For FePtSb (P-62m), we look for the pressure at which the mean nearest-neighbour distance comes to 2.682 Å, allowing a deviation of 0.002 Å. Each run uses MACE-MPA-0 in MACE 0.3.16. Calculations are available only at the following settings: 0, 2, 4 and 6 GPa.

The first run, at 0 GPa, gives 2.686 Å. Physics tells us that pressure usually brings the atoms closer together. With the current value too high, the search moves to 4 GPa, which gives 2.667 Å. Now the target is bracketed by 0 GPa and 4 GPa. A run at 2 GPa yields 2.676 Å. Both neighbours, 0 GPa and 2 GPa, miss the target of 2.682 Å, although it lies between their results. The nearer is 0 GPa, with 2.686 Å. By linear interpolation, the target would be met at about 0.8 GPa.